Using the unnamed code with PBE, the mean nearest-neighbour distance is calculated for one candidate at a time, to find which of 15 crystals of four elements has a value of 2.5112 Å, within 0.0300 Å. The following table gives the mean atomic mass of all candidates, which is known beforehand.

| candidate | structure | mean atomic mass (u) |
|---|---|---|
| SrIr2PbO6 | Pmn2_1 | 77.5 |
| In4Ni6CuPd | Pmm2 | 81.8 |
| LiPb2BiO6 | P4/mmm | 72.6 |
| Na2CrFeF6 | C2/m | 26.8 |
| Ti3Ta3Si2C4 | P3m1 | 65.9 |
| LuScAl2O6 | P2_1/c | 37.0 |
| ScAlIn2N4 | Cm | 44.7 |
| Ca4NbAsS8 | C2/m | 41.8 |
| ZnHg2SeS2 | P3m1 | 101.6 |
| HfCrCN | P3m1 | 64.1 |
| BaCdPF | P4/nmm | 74.9 |
| Sr3Ti2SnO9 | P4/mmm | 41.4 |
| YCdPt2P | P4/nmm | 124.5 |
| MgZn4SnO6 | P3m1 | 41.7 |
| CdSnTeS | R3m | 97.7 |

Earlier results for crystals of four elements show that those with a higher mean atomic mass mostly also have a larger mean nearest-neighbour distance. This was used to guide the choice of candidates. The search starts with LiPb2BiO6, which gives 2.2940 Å. This is too low, so the next candidate has a higher mean atomic mass: CdSnTeS, with 97.7 u. It gives 2.8970 Å. A linear estimate points to a mean atomic mass of about 81.6 u. Among the remaining crystals, In4Ni6CuPd is closest (81.8 u). For it, 2.5259 Å is found. Since this lies within the tolerance, this crystal is the one being searched for.